### Selecting from films that contain aluminium by ionisation energy

One at a time, 16 films that contain aluminium are calculated with r2SCAN in GPAW 26.7.0 until one has an ionisation energy of 5.925 eV, within 0.060 eV. For each candidate, the mean nearest-neighbour distance is known from earlier calculations:

```
candidate          crystal structure                    film  mean nearest-neighbour distance (Å)
Al7As5N2(110)                      –  14 Å, N at the surface                               2.2338
AlGaS3(001)                     C2/m                  20.3 Å                               2.2805
AlAs(110)                zinc blende                   4.0 Å                               2.3851
AlTlAsP(11-20)                  P3m1                   8.2 Å                               2.4412
AlGa2SbAs2(100)                I-4m2                   8.2 Å                               2.4772
AlSb(110)                zinc blende                   6.6 Å                               2.6589
AlGa2As3(11-20)                 P3m1                   6.0 Å                               2.4429
NaAlGe(100)                   P4/nmm                  12.4 Å                               2.7392
Al2BAsP2(100)                   Imm2                   9.2 Å                               2.1187
AlP(110)                 zinc blende                   3.9 Å                               2.2828
GaAlAs2(11-20)                   R3m                   8.0 Å                               2.4359
Al3As2P(100)                   I-4m2                   4.0 Å                               2.3410
AlGa2Sb2As(11-20)               P3m1                   4.2 Å                               2.5059
Al2GaAs3(100)                   Imm2                  12.1 Å                               2.4407
AlGa4As5(010)                     Cm                   6.0 Å                               2.4439
AlAgO2(010)                   Pna2_1                   6.9 Å                               1.8597
```

Earlier results for films that contain aluminium show that those with a larger mean nearest-neighbour distance mostly have lower values of ionisation energy. This guides the choice.

For AlGa2As3(11-20), the first candidate, the ionisation energy is 5.421 eV.

Too low. Moving to a smaller mean nearest-neighbour distance, the next candidate is AlP(110) (2.2828 Å), which yields 6.287 eV.

The last two results, joined by a straight line, suggest a mean nearest-neighbour distance of about 2.3497 Å. Among the rest, Al3As2P(100) (2.3410 Å) is nearest. It gives 5.963 eV.

This crystal is the one looked for, found after three runs.